The question is which of 9 crystals of space group P-3m1 that contain antimony has a net spin moment per atom of 1.27 μB, within 0.02 μB. The net spin moment per atom is calculated for one candidate at a time with PBEsol in GPAW 26.7.0.

The table below lists the density of states near the Fermi level of each candidate, as obtained in earlier calculations.

```
candidate  DOS within 0.2 eV of the Fermi level (states/eV per atom)
SrMn2Sb2                                                        1.17
CaMn2Sb2                                                        1.08
VMnSb2                                                          0.89
VCrSb2                                                          0.89
CrFeSb2                                                         0.79
CrPdSb2                                                         0.67
CrPtSb2                                                         0.61
Cr3NiSb4                                                        0.73
ScMn2Sb2                                                        0.78
```

The choice of the next candidate is guided by earlier results for crystals of space group P-3m1 that contain antimony, in which a higher density of states near the Fermi level is mostly accompanied by a larger net spin moment per atom.

1. Beginning with VMnSb2, the calculation yields a net spin moment per atom of 1.05 μB.
2. Because the result lies below the target, the choice falls on a crystal with a higher density of states near the Fermi level, namely CaMn2Sb2 (1.08 states/eV per atom). The calculated value is 1.19 μB.
3. To bring the result up, a candidate with a higher density of states near the Fermi level is needed. The next calculation is for SrMn2Sb2, with a density of states near the Fermi level of 1.17 states/eV per atom, and gives 1.27 μB.

The result matches the target of 1.27 μB within the tolerance, so this crystal is the one sought, found after three runs.